Calculations with SIESTA 5.4.2 at the PBEsol level are applied to 8 crystals of four elements, one at a time, to find a crystal whose band gap is 0.28 eV within 0.07 eV. Structural relaxation preceded the calculations and was performed with r2SCAN.

Listed below is the known mean atomic mass of each candidate crystal.

| candidate | structure | mean atomic mass (u) |
|---|---|---|
| SrCaTi2O6 | P4mm | 31.9 |
| In2CdSiO6 | P-6m2 | 46.6 |
| BaZrAl2O6 | P4/mmm | 37.9 |
| YSc2InN4 | P4mm | 43.7 |
| LaLuAl2O6 | P4/mmm | 46.4 |
| Al6Co2RhRu3 | Cmmm | 57.2 |
| Ba4TiRuO8 | Cmmm | 59.0 |
| Sr4Al3InSn4 | P3m1 | 85.1 |

For crystals of four elements, earlier results show that the mean atomic mass and the band gap mostly move in opposite directions, with a higher mean atomic mass usually coinciding with a smaller band gap, and the search made use of this. The search starts with Ba4TiRuO8, for which the calculation gives 0.00 eV. The value lies below the target, which points to a candidate whose mean atomic mass is lower. For Al6Co2RhRu3, with 57.2 u, the result is 0.00 eV. Because the last value is too low, In2CdSiO6 is chosen next for its lower mean atomic mass of 46.6 u, yielding 0.00 eV. As the result falls short of the target, the search turns to a crystal with a lower mean atomic mass, namely YSc2InN4 (43.7 u), and obtains 0.31 eV. The crystal thus satisfies the requirement, and the search concluded after four runs.